We want the share of O replaced by S at which HfSnO4 (P-42_1m) has a density of 4.96 g/cm³. A deviation of up to 0.10 g/cm³ is acceptable. The calculations use PBE in VASP. Runs are available only at 0, 25, 62.5, 75 and 100 %.

We begin at 0 %. The result is 7.88 g/cm³. The search starts at the edge of the range of settings. That first value is already too high. So every remaining candidate lies on one side. Next comes 62.5 %. The result is 5.61 g/cm³. Fitting a straight line to the last two runs gives about 80 %. So the next run is at 75 %. It gives 5.26 g/cm³. The value moved toward the target but did not reach it. We continue to 100 %, which gives 5.02 g/cm³. This falls within the tolerance. No further runs are needed.